Calculations with AM05 in ABINIT serve to establish the biaxial strain in the (001) plane at which Na2S (antifluorite) attains a band gap of 2.598 eV, within 0.007 eV. The crystal structures had been relaxed beforehand with PBEsol. The available runs are restricted to the settings -2, -1, 0, +1 and +2 %.

At 0 %, the first run yields 2.584 eV. The value is too low, but one run alone does not indicate the direction of change, so a second run follows at -1 %, giving 2.618 eV. The results for -1 % and 0 % enclose the target of 2.598 eV, but both miss it by more than the tolerance, and no other setting lies between them. The best available result is 2.584 eV, for 0 %. A linear estimate puts the target at about -0.4 %.